At which share of P replaced by As does the lattice parameter c of AlInP2 (P-4m2) reach 5.885 Å, within 0.010 Å? This section answers the question with PBEsol calculations in VASP. The runs can only be made at the following settings: 0, 25, 50, 75 and 100 %.

The first run, at 75 %, gives 5.824 Å.
The value is below the target. With only one run, the direction is not yet known, so we try 100 % next, which gives 5.880 Å.
That is close enough to 5.885 Å, and no further runs are needed.